Runs with SevenNet-l3i5 in SevenNet 0.13.0 are made on 11 crystals that contain germanium, one candidate at a time, to find one with a longitudinal speed of sound of 5.718 km/s to within 0.100 km/s.

Earlier calculations give the following values of mean nearest-neighbour distance for the candidates.

| candidate | mean nearest-neighbour distance (Å) |
|---|---|
| Hf2SiGeO8 (Cmm2) | 1.8889 |
| MgZnSiGeP4 (I-4) | 2.3238 |
| CaCdGeP2 (P6_3mc) | 2.6148 |
| SiGe (Pmm2) | 2.4017 |
| Na4SiGeS4O2 (Cm) | 2.1525 |
| ZnCdGeSnO6 (R3) | 1.9985 |
| Ti3Co3SiGe2 (P-6) | 2.4275 |
| SiGe3 (P-4m2) | 2.4406 |
| HfSiGe2O8 (Pmmm) | 1.8912 |
| Ti4Ni4Si3Ge (Pm) | 2.4103 |
| Si4Ge3C (P-43m) | 2.1271 |

As a guide: in earlier results for crystals that contain germanium, a larger mean nearest-neighbour distance usually came with a lower longitudinal speed of sound.

We begin with Ti4Ni4Si3Ge. Its longitudinal speed of sound is calculated as 6.455 km/s. Above target, hence a candidate with a larger mean nearest-neighbour distance: CaCdGeP2, with 2.6148 Å, giving 3.847 km/s. On a straight line through the last two results, the target would lie at a mean nearest-neighbour distance of roughly 2.4681 Å. Among the remaining candidates SiGe3 comes closest, with 2.4406 Å. It gives 5.110 km/s. That is too low, so a crystal with a smaller mean nearest-neighbour distance is next: Ti3Co3SiGe2, whose mean nearest-neighbour distance is 2.4275 Å. It gives 5.854 km/s. Search closed without a match. On the results so far and the rule guiding the search, the crystal sought should have a mean nearest-neighbour distance between 2.4275 Å and 2.4406 Å, but none of the untried candidates falls in that range. The nearest result was that of Ti3Co3SiGe2, at 5.854 km/s.